## Searching single layers for a wanted ionisation energy

Here it is shown how one of 10 single layers can be found with an ionisation energy within 0.070 eV of 5.955 eV. Each calculation is made with MS2 in GPAW 26.7.0 and covers a single candidate.

Earlier calculations have provided the band gap of all candidates. They are collected in the following table.

| candidate | band gap (eV) |
|---|---|
| PtS2 | 2.12 |
| Cr2IBr3Cl2 | 2.47 |
| PtTe2 | 0.72 |
| GaGeTe | 1.32 |
| WTe2 | 1.24 |
| MoTe2 | 1.23 |
| PtSe2 | 1.53 |
| GaN | 2.18 |
| WS2 | 1.93 |
| Sc2Te2Se | 0.96 |

For single layers, the band gap and the ionisation energy have mostly risen together in earlier results: a larger band gap went with a higher ionisation energy. The next candidate is chosen on this basis.

A value of 6.588 eV is obtained for PtS2, the first candidate.

This result is too high, so a crystal with a smaller band gap is chosen next: PtSe2, whose band gap is 1.53 eV. It gives 5.817 eV.

The value is too low. The next candidate is therefore WS2, whose band gap of 1.93 eV is larger, and 5.859 eV is found for it.

The search ends without a match. From the results obtained so far and the rule used to guide the search, the wanted crystal is expected to have a band gap between 1.93 eV and 2.12 eV, but none of the untried candidates falls in that range. The closest result, 5.859 eV, was obtained for WS2.